### Selecting one of the films that contain oxygen by its electron affinity

HSE06@PBE calculations in GPAW are run on 8 films that contain oxygen, one at a time, until one shows an electron affinity of 1.295 eV within 0.050 eV. The calculations start from structures that had already been relaxed with PBEsol. Known band gaps from earlier calculations, one per candidate:

```
candidate       crystal structure                     film  band gap (eV)
LiNbO3(11-20)                 R-3                    7.8 Å            5.7
Al2O3(0001)                     –  13 Å, Al at the surface            6.6
Hf3Ge2O10(001)                  –   8 Å, Ge at the surface            4.3
TaInO4(010)                  P2/c                   17.4 Å            4.9
Ga2O3(0001)                  R-3c                    4.5 Å            4.1
ZrO2(101)                P4_2/nmc                    8.8 Å            5.7
LiHC2O2(010)                  P-1                    9.4 Å            4.5
TaAlO4(010)                  C2/c                   10.0 Å            5.1
```

Earlier calculations on films that contain oxygen show band gaps and electron affinities mostly moving in opposite directions: a larger band gap tends to come with a smaller electron affinity. The search relies on this.

The search starts with TaInO4(010), which yields 3.407 eV. The value is too high. Moving to a larger band gap, we take Al2O3(0001), whose band gap is 6.6 eV, and obtain 1.330 eV. The search ends with Al2O3(0001), which gives 1.330 eV.